At which biaxial strain in the (10-10) plane does Mg2SiSnO6 (R3) reach a mean nearest-neighbour distance of 1.8961 Å, within 0.0004 Å? I worked this out with rigid-ion Morse calculations in LAMMPS. For the setting itself, the options are limited to 0, +0.75, +1.5 and +2.25 %.

The first run, at +1.5 %, gave 1.8922 Å.

It came out too low. To find out which way to go, I ran +2.25 % as well and got 1.8858 Å.

Going by a straight line through the last two points, about +1.04 % should hit the target. The nearest setting, +0.75 %, gave 1.8960 Å.

Since that falls inside the tolerance, no further runs were needed. In total it took three runs.

All of the runs above are collected here in the order I ran them.

| strain (%) | mean nearest-neighbour distance (Å) |
|---|---|
| 1.5 | 1.8922 |
| 2.25 | 1.8858 |
| 0.75 | 1.8960 |